## Search among crystals of two elements for a specified bulk modulus

A bulk modulus of 190 GPa, within 8 GPa, was sought among 12 crystals of two elements by calculating one candidate at a time with r2SCAN in the unnamed code.

The following table gives the mean nearest-neighbour distance of the candidates, taken from earlier calculations.

```
candidate    structure  mean nearest-neighbour distance (Å)
NbMo3             Cmmm                               2.7194
Fe3As            Pm-3n                               2.3810
ThAs         CsCl type                               3.1614
CoAu3       Cu3Au type                               2.8497
AlNi2           I4/mmm                               2.4310
Cr3Ge2           P-6m2                               2.3495
Ba3N          P6_3/mcm                               2.7212
RbBi2      cubic Laves                               3.6053
TlCl         rock salt                               3.2181
TiAl         NiAs type                               2.8426
TiO2              C2/m                               1.8506
WSi2            I4/mmm                               2.5901
```

Among crystals of two elements, a larger mean nearest-neighbour distance has been found in earlier results to go mostly with a lower bulk modulus, and the choice of candidates was guided accordingly.

First, Ba3N was calculated, yielding a bulk modulus of 13 GPa.

This result is too low, so a candidate with a smaller mean nearest-neighbour distance was taken next: TiO2, with a mean nearest-neighbour distance of 1.8506 Å. It gave 200 GPa.

The target having been exceeded, Fe3As was chosen for its larger mean nearest-neighbour distance of 2.3810 Å. Its calculation gave 140 GPa.

Too low a result led to the choice of a crystal with a smaller mean nearest-neighbour distance, namely Cr3Ge2 (2.3495 Å), which yielded 192 GPa.

This crystal was therefore identified as the one sought, after four runs.